# Determination of the pressure at which Na4SiGeO6 (Cm) reaches a target band gap

The question is at which pressure the band gap of Na4SiGeO6 (Cm) equals 5.8 eV, to within 0.1 eV. It is answered by PBEsol0 calculations carried out in the unnamed plane-wave code. The geometries are those obtained from an earlier relaxation with PBE. Runs are available only at the following settings: 0, 3, 6 and 9 GPa.

The initial calculation at 0 GPa yields 5.6 eV.

First run: boundary setting, value too low. Consequently only one direction is open. The next run, with 3 GPa, returns 5.8 eV.

This is within the tolerance, and the search ends.